Tuning the elastic constant C12 of ZnO (rock salt) by pressure

Target: an elastic constant C12 of 186.3 GPa for ZnO (rock salt), within 2.0 GPa. Setting varied: pressure. Method: PET-OMAD-S in UPET. Values are available at 0, 3, 6 and 12 GPa. Other settings have no entries.

Run 1 is at 0 GPa. The result is 138.3 GPa. At the end setting of the first run, the value was too low. So the search can only move one way. 6 GPa comes next, with a result of 176.9 GPa.

Still short of the target. We continue in the same direction to 12 GPa, which gives 185.8 GPa. This is close enough to 186.3 GPa. The search is complete.